The question addressed here is which biaxial strain in the plane normal to [001] yields a pressure of -3.9 GPa for BP (zinc blende), within 0.4 GPa. It is answered by PBEsol calculations in the unnamed plane-wave code. Runs are possible at -3, -1.5, -1, -0.5, +0.5, +1.5, +2, +2.5 and +3 % only, and no other settings were considered.

At +2.5 %, a value of -6.0 GPa is obtained. Because stretching a crystal lowers the pressure in it, and the current value is too low, the search was moved to +2 %. There, -4.8 GPa was obtained. A straight line through the last two results reaches the target at about +1.62 %. The nearest available setting, +1.5 %, gives -3.7 GPa. The target value, -3.9 GPa, is thus reached within the tolerance, and the search was stopped.